The question is at which biaxial strain in the (010) plane the density of In2Ge2O7 (C2/m) reaches 5.561 g/cm³, to within 0.008 g/cm³. Calculations with UPET at the PET-MAD-S 1.6 level are used to answer it. Calculations are, however, available only at 0, +1.2, +2.4 and +3.6 %, so the answer must be drawn from these settings alone.

We begin at +1.2 %, which gives 5.615 g/cm³. Because stretching a crystal usually lowers its density, a value that is too high indicates which side of the range to explore. The next run, at +3.6 %, yields 5.504 g/cm³. On a linear estimate, the target should be met at approximately +2.4 %. The closest setting on offer is +2.4 %, and there the result is 5.560 g/cm³. With the target met to within the tolerance, nothing further is required.